For SnBiSbTe4 (single layer), the biaxial strain in its plane is sought at which the electron affinity equals 4.2 eV within a tolerance of 0.1 eV. The electron affinity is calculated with PBEsol using VASP 6.6.1. Calculations are available only at -1.5, 0, +1.5 and +3 %.

The search begins at 0 %, where the result is 4.4 eV. This is above the target. As a single run does not show which direction to take, a second run is made at +3 %. It gives 4.8 eV. The last two results, joined by a straight line, point to about -1.5 %. The nearest available setting is used, at -1.5 %, and gives 4.1 eV. This satisfies the tolerance. The search therefore ends, having required three runs in total.